We require a crystal, from 11 crystals of space group P3m1, whose mean nearest-neighbour distance is 2.679 Å (tolerance 0.030 Å). Each candidate is calculated in turn with Quantum ESPRESSO 7.5 at the PBEsol level. For guidance, the mean atomic mass of each candidate, already known, is tabulated below.

| candidate | mean atomic mass (u) |
|---|---|
| Mg4SiGeO8 | 23.28 |
| TaWC2 | 97.20 |
| Ge7Sn | 78.39 |
| Ni6Pt2Si3Ge | 74.93 |
| Si2GeC | 35.20 |
| GeSn2Pb | 129.31 |
| MgGeP2 | 39.72 |
| Nb3Al2WC2 | 67.57 |
| VWSi2C4 | 42.37 |
| Ga2InP3 | 57.86 |
| Mg2Hg4Te3Se3 | 122.56 |

In crystals of space group P3m1, earlier calculations show the mean nearest-neighbour distance tending to be larger when the mean atomic mass is higher. Candidates are chosen with this in mind. The first candidate is Nb3Al2WC2, with a mean nearest-neighbour distance of 2.314 Å. Next comes Mg2Hg4Te3Se3, chosen for its higher mean atomic mass of 122.56 u because the last result was too low, and it yields 2.676 Å. That matches the target of 2.679 Å, so this is the crystal being looked for.